### Adjusting isotropic strain to reach a specified width of the top valence band in BaAg2GeS4 (I-42m)

For BaAg2GeS4 (I-42m), the isotropic strain is varied until the width of the top valence band comes to 1.22 eV, within 0.01 eV. The calculations use PBE in the unnamed code. Runs are possible at 0, +0.75, +1.5, +2.25 and +3 % only.

At 0 %, the result is 1.29 eV. Because the first run sat at the edge of the range and its value was too high, the search can only move in one direction. +1.5 % is next and yields 1.25 eV. The last step went in the right direction but not far enough. The next run, at +2.25 %, goes further and gives 1.22 eV. That meets the target of 1.22 eV. Search complete.

For reference, the runs described so far, in the order they were made:

```
strain (%)	top valence band width (eV)
0	1.29
1.5	1.25
2.25	1.22
```